We sought, among 12 crystals that contain tantalum, a crystal with a maximum zone-centre phonon frequency without LO shift of 723 cm⁻¹ to within 20 cm⁻¹. Candidates were calculated one after another with PET-OMat-S using UPET 0.3.1.

The known values of the mean atomic mass for the candidates are given in the following table.

| candidate | structure | mean atomic mass (u) |
|---|---|---|
| TiTa2CrO8 | Imm2 | 49.15 |
| TaNbCN | P6_3mc | 74.97 |
| Li2TaNbO6 | R-3 | 38.37 |
| TaNbC | P3m1 | 95.29 |
| TaW2N3 | I4/mmm | 98.44 |
| ScTaRu2Si2 | Pmn2_1 | 80.70 |
| TaNb2CN2 | Imm2 | 67.80 |
| TaNbCN | P-6 | 74.97 |
| TiTaMn2O6 | R3 | 43.47 |
| LiZrTa | P6_3/mmc | 93.04 |
| TiTaPb2O6 | P4/mmm | 73.92 |
| TiTaNb2O8 | Cm | 45.22 |

Among crystals that contain tantalum, a higher mean atomic mass has mostly been found together with a lower maximum zone-centre phonon frequency without LO shift in earlier results, and the selection of candidates was guided accordingly.

The calculation for ScTaRu2Si2, taken first, gives 407 cm⁻¹. To raise the result, we selected a crystal with a lower mean atomic mass: Li2TaNbO6, at 38.37 u. Its calculation yields 866 cm⁻¹. Fitting a straight line to the last two points, the target corresponds to a mean atomic mass near 51.56 u. TiTa2CrO8, at 49.15 u, is the nearest candidate left and yields 774 cm⁻¹. The value lies above the target. The next candidate, TaNb2CN2, has a higher mean atomic mass of 67.80 u and gives 712 cm⁻¹. With 712 cm⁻¹, TaNb2CN2 meets the target of 723 cm⁻¹ after four runs.